Target lattice parameter a for Si7Ge4C3 (Imm2): search over the pressure

It is to be determined at which pressure a lattice parameter a of 3.4347 Å ± 0.0040 Å is obtained for Si7Ge4C3 (Imm2). PBEsol calculations are run in VASP 6.6.1 for this. No settings other than 0, 2.5, 5 and 10 GPa are accessible for the runs.

At 0 GPa, a value of 3.5233 Å is found in the first run. Because pressure usually shortens the lattice parameters, a value that is too high indicates on which side the next setting should lie. The setting 2.5 GPa was taken and yielded 3.4991 Å. About 9.2 GPa is obtained as a linear estimate from the last two runs. 10 GPa is the nearest setting available, and 3.4358 Å is found there. The target of 3.4347 Å is reached within the tolerance. No further settings were tried.